## Tuning the volume per atom of SiC (R3m) by strain along [0001] under uniaxial stress

For SiC (R3m), the volume per atom depends on the strain along [0001] under uniaxial stress. This search finds the strain along [0001] under uniaxial stress that gives a volume per atom of 10.415 Å³, within 0.009 Å³. The calculations are done with Tersoff in LAMMPS. The available settings are limited to 0, +0.75, +1.5 and +2.25 %.

The search starts at 0 %. The result is 10.355 Å³.

The value so far is too low. Since stretching a crystal usually gives it more volume, the next setting is taken from the side this points to. That setting is +0.75 %. It gives 10.417 Å³.

The result is close enough to the target. The search finishes after two runs.

The exact target of 10.415 Å³ corresponds to about +0.726 %, interpolated from the runs.